# A wanted maximum zone-centre phonon frequency without LO shift among crystals of space group C2/m

The search covers 14 crystals of space group C2/m and looks for a maximum zone-centre phonon frequency without LO shift of 943.5 cm⁻¹ ± 30.0 cm⁻¹. Each candidate gets its own PBEsol calculation in the unnamed code.

The mean nearest-neighbour distance of each candidate is known from earlier calculations and appears below.

```
candidate      mean nearest-neighbour distance (Å)
W3Mo5N8                                       2.15
HfTa2NbC4                                     2.22
Sc2Si2O7                                      1.71
NaBiO3                                        2.17
MoP2                                          2.38
Y2Sc2InN5                                     2.27
Zr3Hf2N5                                      2.25
NbW4Mo                                        2.73
Lu2Pb2O7                                      2.08
NbInO4                                        1.94
Ta4NbMo                                       2.77
TaW2Si6                                       2.62
Rb2CuAuO2                                     2.18
Sr2CaMgCu4As4                                 2.61
```

In crystals of space group C2/m, a larger mean nearest-neighbour distance usually comes with a lower maximum zone-centre phonon frequency without LO shift, according to earlier results. The search relies on this.

1. The candidate W3Mo5N8 goes first and gives 635.9 cm⁻¹.
2. That is too low, so the next candidate has a smaller mean nearest-neighbour distance: Sc2Si2O7, at 1.71 Å. It gives 1129.3 cm⁻¹.
3. From a straight line through the last two points, the target falls at a mean nearest-neighbour distance of about 1.88 Å. We take NbInO4 (1.94 Å), the nearest one left, and get 881.7 cm⁻¹.

The search ends without a match. The results so far and the search rule place the wanted crystal at a mean nearest-neighbour distance between 1.71 Å and 1.94 Å, but no untried candidate falls in that range. The closest result is that of NbInO4, at 881.7 cm⁻¹.